# Selecting one of the crystals that contain tantalum by density

The aim is to find which of 9 crystals that contain tantalum has a density of 11.96 g/cm³, to within 0.30 g/cm³. The density is calculated for one candidate at a time with AM05 in VASP 6.6.1.

The mean atomic mass is already known for every candidate and is listed below.

| candidate | mean atomic mass (u) |
|---|---|
| TaAgO3 (cubic perovskite) | 67.4 |
| TaNbN2 (Pmm2) | 75.5 |
| ZrTaPb2O6 (P4/mmm) | 78.3 |
| HfTaCN (P4/mmm) | 96.4 |
| Ta2MoO8 (Cmm2) | 53.3 |
| Ta2PtRu (I4/mmm) | 164.5 |
| TiTaGe2O6 (Fm-3m) | 47.0 |
| Ba2TaBiO6 (C2/m) | 76.1 |
| Ta3Mn3Sn2 (P-6m2) | 118.1 |

Among crystals that contain tantalum, a higher mean atomic mass has mostly gone with a higher density in earlier results. This trend is used to choose which candidate to try. First to be calculated is Ba2TaBiO6, with a density of 8.09 g/cm³. The value falls short of the target, so the next candidate should have a higher mean atomic mass. Ta3Mn3Sn2, at 118.1 u, gives 12.16 g/cm³. That matches the target of 11.96 g/cm³ to within tolerance, so this crystal is the one sought, found after two runs.